The aim is to identify, among 11 crystals of two elements, a crystal with an estimated Vickers hardness of 15.83 GPa within 0.60 GPa, calculating the estimated Vickers hardness of one candidate after another with MACE-MPA-0 in MACE.

The table below lists the bulk modulus for each candidate, taken from earlier calculations.

| candidate | bulk modulus (GPa) |
|---|---|
| AlN (wurtzite) | 175.62 |
| Ge7Sn (Cm) | 66.95 |
| Si5Ge (C2/m) | 83.37 |
| AlSb (zinc blende) | 53.65 |
| InAs (wurtzite) | 52.64 |
| Si9Ge (R3m) | 84.42 |
| Ge3Sn5 (P-43m) | 41.48 |
| Si7Ge3 (R3m) | 82.55 |
| Si5Sn3 (R3m) | 71.03 |
| Ge5Sn7 (P3m1) | 44.31 |
| SnC7 (P-43m) | 214.87 |

Within crystals of two elements, previous results suggest that a higher bulk modulus usually comes with a higher estimated Vickers hardness, so the bulk modulus serves as a guide.

First to be calculated is Si5Ge, which comes out at 7.14 GPa.

Since the result lies below the target, the next candidate should have a higher bulk modulus. The crystal SnC7, with 214.87 GPa, gives 18.45 GPa.

A straight line through the last two results puts the target at a bulk modulus of about 184.41 GPa. Of the candidates left, AlN comes nearest, at 175.62 GPa, and gives 16.22 GPa.

This result lies within the tolerance, and the crystal is the one sought.